Which pressure gives Si3GeO8 (Fmm2) the required density

We search for the pressure that brings the density of Si3GeO8 (Fmm2) to 2.261 g/cm³ within 0.010 g/cm³, using PET-MAD-S 1.6 in UPET. The available runs cover 0, 3, 6 and 12 GPa and no settings in between.

At 0 GPa, the first run yields 2.155 g/cm³. The current result is too low, and pressure raises the density. The search therefore tries 3 GPa next and obtains 2.207 g/cm³. A linear estimate from the last two results points to roughly 6.1 GPa, so the next run goes to 6 GPa, the closest available setting, and returns 2.256 g/cm³. This lies within the tolerance around the target of 2.261 g/cm³, so the search stops after three runs.